**Crystals that contain yttrium: search for a prescribed formation energy**

From a set of 15 crystals that contain yttrium, a crystal with a formation energy of -2.67 eV/atom is sought, with a tolerance of 0.10 eV/atom. The formation energy is computed for one candidate at a time using SevenNet-l3i5 in SevenNet. Earlier calculations provide the mean nearest-neighbour distance for every candidate, as summarised in the following table.

| candidate | structure | mean nearest-neighbour distance (Å) |
|---|---|---|
| YFe2Si2 | I4/mmm | 2.4304 |
| LaYGa2O6 | I-42m | 2.0675 |
| LuY | CsCl type | 3.4334 |
| NaYZr2O6 | Pmm2 | 2.0856 |
| YNi3 | R-3m | 2.5529 |
| La2LuYO6 | P3m1 | 2.3151 |
| Y6Al2N | Fm-3m | 2.5818 |
| YCd4BiO4 | P4/mmm | 2.3651 |
| Y2ScNbO7 | Cm | 1.9905 |
| LuYGe2O7 | C2 | 1.8519 |
| LaY2H6F3 | R-3m | 2.1848 |
| Y2ScInN4 | C2/m | 2.3434 |
| LuYSi2O7 | C2/c | 1.7493 |
| LuYO3 | P2/m | 2.2347 |
| LuYZrTa | Pmm2 | 3.1019 |

Earlier results for crystals that contain yttrium show that those with a larger mean nearest-neighbour distance mostly have a higher formation energy. This relation is used to guide the choice of candidates. LaY2H6F3 is taken as the first candidate. The calculated formation energy is -1.69 eV/atom. Being above the target, this result points to a crystal with a smaller mean nearest-neighbour distance. LuYGe2O7, whose mean nearest-neighbour distance is 1.8519 Å, gives -2.63 eV/atom. This is the crystal that was sought, and the search concludes here.